The goal is a lattice parameter c of 13.377 Å for Si3Ge3Sn2 (P3m1), with a tolerance of 0.020 Å, and the setting we vary is the pressure. Each run is a GFN1-xTB calculation in tblite. Runs exist for 0, 2, 4 and 8 GPa. Those are the only settings we can pick from.

So first we try 4 GPa. That gives 13.514 Å.

The value so far is too high. We know that pressure usually shortens the lattice parameters, so the next setting should lie on the side that corrects this. That points to 8 GPa, which gives 13.371 Å. That is within the tolerance, so the search ends here, after two runs.